## A search of crystals of four elements by elastic constant C11

I used rVV10 in the unnamed code to find which of 12 crystals of four elements reaches an elastic constant C11 of 199.3 GPa. The tolerance was 3.0 GPa, and each run covered one candidate. The formation energy of every candidate is already known from earlier calculations. I have listed them below.

<table>
<tr><th>candidate</th><th>structure</th><th>formation energy (eV/atom)</th></tr>
<tr><td>Bi5AsTe3Se3</td><td>P3m1</td><td>-0.2595</td></tr>
<tr><td>GaAsP2Te6</td><td>R3</td><td>0.0760</td></tr>
<tr><td>Bi5SbTe3Se3</td><td>P3m1</td><td>-0.2643</td></tr>
<tr><td>GeBi3SbTe7</td><td>P3m1</td><td>-0.1839</td></tr>
<tr><td>GeSb2Te2Se2</td><td>R3m</td><td>-0.1817</td></tr>
<tr><td>TaW3Se2S6</td><td>P3m1</td><td>-0.8315</td></tr>
<tr><td>InGe2SbS5</td><td>P3m1</td><td>-0.4561</td></tr>
<tr><td>Cr2SiGeSe6</td><td>R3</td><td>-0.3877</td></tr>
<tr><td>GeSnSb4Te8</td><td>R-3m</td><td>-0.1463</td></tr>
<tr><td>GeBi2Sb2Te7</td><td>P-3m1</td><td>-0.1612</td></tr>
<tr><td>ZrSnSeS3</td><td>P3m1</td><td>-1.0009</td></tr>
<tr><td>Mo4Te3Se3S2</td><td>P3m1</td><td>-0.4872</td></tr>
</table>

The choice was guided by earlier results for crystals of four elements. In those, a higher formation energy mostly came with a lower elastic constant C11.

The search began with Bi5SbTe3Se3. That gives 75.4 GPa. The value is too low. Next came TaW3Se2S6, with a lower formation energy of -0.8315 eV/atom. That gives 200.0 GPa. That settles it, after two runs in total.